Identification of a crystal with a given Young's modulus from among crystals of space group Cm

Using PET-OMat-S+D3(BJ) in UPET 0.3.1, the Young's modulus is calculated for one candidate after another, in order to find which of 10 crystals of space group Cm reaches 143 GPa within 10 GPa.

The table below lists the volume per atom of each candidate, as obtained in earlier calculations.

| candidate | volume per atom (Å³) |
|---|---|
| Sc5GaInN7 | 11.221 |
| Na4Se5S | 23.161 |
| ZrHf2SeS5 | 22.122 |
| YSc3InN5 | 12.167 |
| Mo4TeSe7 | 20.384 |
| W2MoTe3Se3 | 21.987 |
| In4Bi2Te8Se | 30.699 |
| SiGeP2 | 19.515 |
| Bi2Sb2Te3S3 | 28.725 |
| AlGa2P2N | 16.771 |

Among crystals of space group Cm, the Young's modulus has in earlier results mostly fallen as the volume per atom rises, and the search is guided accordingly.

1. The first candidate is In4Bi2Te8Se, whose Young's modulus comes out as 33 GPa.
2. The value is too low. Taking Na4Se5S next, whose volume per atom is 23.161 Å³ and thus smaller, gives 30 GPa.
3. Against the rule of thumb, the result for Na4Se5S lies further from the target. Evidently the volume per atom does not account for everything, and the search goes on. As the value falls short of the target, the next candidate should have a smaller volume per atom. This is AlGa2P2N, at 16.771 Å³, which gives 150 GPa.

The search is thus complete: this crystal meets the requirement within the tolerance.